### Finding the strain along [110] under uniaxial stress at which GaAgTe2 (I-42d) reaches a target volume per atom

The task is to find the strain along [110] under uniaxial stress at which GaAgTe2 (I-42d) has a volume per atom of 30.697 Å³, to within 0.010 Å³. Each run uses r2SCAN in VASP. Runs can only be done at -1, -0.5, 0, +0.5 and +1 %. Nothing in between is available.

A first run at 0 % gives a value of 30.647 Å³. The value so far is too low. Since stretching a crystal usually gives it more volume, the next run moves to +0.5 %, which gives 30.696 Å³. That is close enough to the target of 30.697 Å³, so the search stops here after two runs.